Calculations with r2SCAN in the unnamed code, one candidate at a time, look for a maximum gap near the Fermi level of 1.004 eV within 0.070 eV among 16 point defects in crystals that contain tin. Below are the distances to the site's neighbours of all candidates, as calculated earlier.

```
candidate,crystal structure,defect,mean distance to neighbours (Å)
Si12Ge3Sn,Cm,"P-doped, cell of 48 atoms",2.353
Si2Ge3Sn,I-4m2,"P-doped, +1% biaxial strain in the (001) plane, cell of 30 atoms",2.486
SrSnO3,Imma,2.78% P,2.393
Ge2SnTe2Se,Cm,"Ga-doped, cell of 24 atoms",3.027
Zn3Al2SnO8,Cm,"Pb-doped, cell of 28 atoms",2.191
Ge2SnO6,C2,"Bi-doped, cell of 36 atoms",2.109
Si3Sn,P-4m2,"Ga-doped, +1.6% biaxial strain in the (001) plane, cell of 32 atoms",2.467
SnO2,Pbcn,12.5% Mn,1.935
CdSnP2,I-42d,"Ga-doped, cell of 32 atoms",2.401
MgSnAsP,I2_12_12_1,"In-doped, cell of 40 atoms",2.623
SiSn6O8,F-43m,"Bi-doped, cell of 30 atoms",2.169
Ti3SnS8,–,"Bi-doped, sheet, cell of 36 atoms",2.726
CdSnO3,Pnma,12.5% Bi,2.183
CdAg2SnSeS3,Cm,8.33% Cl,2.776
CaSnO3,R-3,"Pb-doped, cell of 40 atoms",2.187
Si7Ge4Sn,Cm,"As-doped, cell of 24 atoms",2.511
```

For point defects in crystals that contain tin, earlier results link a larger distance to the site's neighbours mostly to a smaller maximum gap near the Fermi level. The choice of candidates follows this.

P-doped Si12Ge3Sn first. Its maximum gap near the Fermi level comes out as 0.364 eV. Since the result falls short, the next pick has a smaller distance to the site's neighbours: Bi-doped Ge2SnO6 at 2.109 Å, yielding 1.624 eV. Linear estimate: distance to the site's neighbours of about 2.229 Å. Closest remaining candidate Pb-doped Zn3Al2SnO8 (2.191 Å) gives 0.977 eV. Close enough to 1.004 eV, so this is the crystal sought.